### A crystal with a set change in volume per atom among point defects in crystals that contain iodine

Looking among 14 point defects in crystals that contain iodine for a change in volume per atom of -2.1 % within 0.1 %. Change in volume per atom is calculated for one candidate at a time, with PBE+D3(BJ) in Quantum ESPRESSO. Distance to the site's neighbours for each candidate, from earlier calculations:

```
candidate    crystal structure                      defect  mean distance to neighbours (Å)
Sb2SeSI2                P2_1/m                      25% Pb                           3.1145
CdI2                      P3m1                    4.17% Se                           2.7183
CuI                       P3m1                    5.56% Te                           2.5700
SbI4                      Imma  Ge-doped, cell of 30 atoms                           2.9592
SbSeI                     Pnma  Br-doped, cell of 24 atoms                           2.9653
BiSI                      Pnma  Se-doped, cell of 24 atoms                           2.8150
BeI2                      Ibam                       25% B                           2.3895
Bi2TeI                    R-3m                    12.5% Br                           3.0286
HgIBr                    P-4m2                      25% Te                           2.7284
CdHgI4                   P-4m2                    6.25% Te                           2.7679
MgCdI2Br2                 Pmm2                      25% Te                           2.7750
BiI                       C2/m  Pb-doped, cell of 24 atoms                           3.2002
Cd2Hg2I5Cl3               Pmm2  Au-doped, cell of 24 atoms                           2.7341
SbSI                      Pnma  Bi-doped, cell of 24 atoms                           2.7452
```

Earlier results for point defects in crystals that contain iodine show that those with a larger distance to the site's neighbours mostly have a larger change in volume per atom. This guides the choice. MgCdI2Br2 with 25% Te first: 1.3 %. This is too high, so a crystal with a smaller distance to the site's neighbours is taken next: BeI2 with 25% B, whose distance to the site's neighbours is 2.3895 Å. It gives -2.1 %. It is within tolerance, so this is the crystal sought.